# A search over crystals of three elements for a chosen value of formation energy

To find a formation energy of -0.748 eV/atom, within 0.090 eV/atom, among 10 crystals of three elements, we calculate the formation energy of single candidates in turn, with MACE-MPA-0+D3(BJ) in MACE 0.3.16. The volume per atom of each candidate is known from earlier calculations and is listed below.

| candidate | structure | volume per atom (Å³) |
|---|---|---|
| KSbS2 | R-3m | 25.8 |
| TaAlO4 | Pbcn | 10.2 |
| Zn5PbS6 | P3m1 | 21.3 |
| ZrHfS4 | P2/m | 21.8 |
| K3GaO3 | C2/m | 17.8 |
| K2PtI4 | P4/mmm | 41.5 |
| Y2InN3 | C2/c | 13.8 |
| MgZrO3 | P4mm | 14.6 |
| Lu2Si2O7 | P2_1/m | 12.2 |
| ZrSiO4 | Cmmm | 10.4 |

To choose the next candidate, we use a trend seen in earlier results for crystals of three elements: where the volume per atom is larger, the formation energy is mostly higher as well.

The first candidate is ZrHfS4, and its formation energy comes out as -1.669 eV/atom. We fall short of the target, so the next candidate is KSbS2, with a larger volume per atom of 25.8 Å³. Its result is -0.824 eV/atom. That is close enough to the target of -0.748 eV/atom, so this crystal is our answer.